## Search among crystals of two elements for a target band gap

The search covers 12 crystals of two elements, with a target band gap of 1.3 eV and a tolerance of 0.2 eV. Calculations are made with BLYP+D4 in VASP, one candidate at a time. The following table gives the mean atomic mass of each candidate, known in advance.

\begin{tabular}{lrr}
\hline
candidate & structure & mean atomic mass (u) \\
\hline
AgBr & rock salt & 93.89 \\
SiC & wurtzite & 20.05 \\
HfO2 & fluorite & 70.16 \\
CuI & zinc blende & 95.22 \\
NbP & I4\_1md & 61.94 \\
InSe & R3m & 96.90 \\
PtSe2 & CdI2 type & 117.67 \\
BAs & zinc blende & 42.87 \\
SnO & P4/nmm & 67.35 \\
NaCl & rock salt & 29.22 \\
HgTe & zinc blende & 164.09 \\
BAs & Pmmm & 42.87 \\
\hline
\end{tabular}

Among crystals of two elements, a higher mean atomic mass has mostly been found together with a smaller band gap in earlier calculations, and the search is guided accordingly.

NbP is calculated first, giving 0.0 eV. The result is too low. SiC, whose mean atomic mass is lower at 20.05 u, follows and gives 2.8 eV. This is too high, so a crystal with a higher mean atomic mass is taken next: BAs (zinc blende), with 42.87 u. It gives 1.4 eV. With three runs made in total, this crystal is identified as the one sought.